## Finding the strain along [001] under uniaxial stress that gives Ca3Mn2O7 (Cmc2_1) the wanted mean nearest-neighbour distance

Question: which strain along [001] under uniaxial stress brings the mean nearest-neighbour distance of Ca3Mn2O7 (Cmc2_1) to 1.9821 Å, within 0.0005 Å? We use PBEsol calculations in VASP 6.6.1 to find out. You can run the calculation at -1.5, 0, +1.5 and +3 %, but at no other setting.

Run 1 is at 0 %. We get 1.9866 Å. The current value is too high. Because stretching a crystal usually moves its atoms apart, the next setting is -1.5 %. This run gives 1.9820 Å. That meets the target of 1.9821 Å. No more runs are needed.